# Finding which of the point defects in crystals that contain tin reach a wanted maximum gap near the Fermi level

This section asks which of 9 point defects in crystals that contain tin reaches a maximum gap near the Fermi level of 0.39 eV, to within 0.07 eV. Candidates are calculated one by one with PBEsol in the unnamed plane-wave code. Earlier calculations give the distance to the site's neighbours of every candidate. These values are collected in the table below.

```
candidate   crystal structure                                                              defect  mean distance to neighbours (Å)
SnO2                     Pbcn                                                            12.5% Mn                           1.9266
MgScGaSnN4                 Pm  C-doped, +3.6% biaxial strain in the (100) plane, cell of 32 atoms                           2.1056
SnSiO4                    I-4                                          Sb-doped, cell of 30 atoms                           1.9572
GeSn3O8                  C2/m                                          Sb-doped, cell of 48 atoms                           2.0188
SrSnO3                   Imma                                                             2.78% S                           2.3635
HfSn3SeS7                 R3m                                          Ga-doped, cell of 48 atoms                           2.5095
SnSeO4                   Pnma                                          Bi-doped, cell of 24 atoms                           2.3473
MgZnGeSnO6                 R3                                          Al-doped, cell of 40 atoms                           1.8819
SiGeSn2O8                Imm2                                          Sb-doped, cell of 48 atoms                           2.0099
```

Earlier results for point defects in crystals that contain tin show that those with a larger distance to the site's neighbours mostly have a smaller maximum gap near the Fermi level. This guides the choice of candidates.

Beginning with Sb-doped SiGeSn2O8, the calculated maximum gap near the Fermi level is 1.38 eV. The result is above the target. The next candidate, Bi-doped SnSeO4, has a larger distance to the site's neighbours of 2.3473 Å and gives 1.10 eV. Since the result lies above the target, a crystal with a larger distance to the site's neighbours is taken next: Ga-doped HfSn3SeS7, at 2.5095 Å, which gives 0.44 eV. The result meets the target of 0.39 eV within the tolerance. This crystal is the one sought, and the search ends after three runs.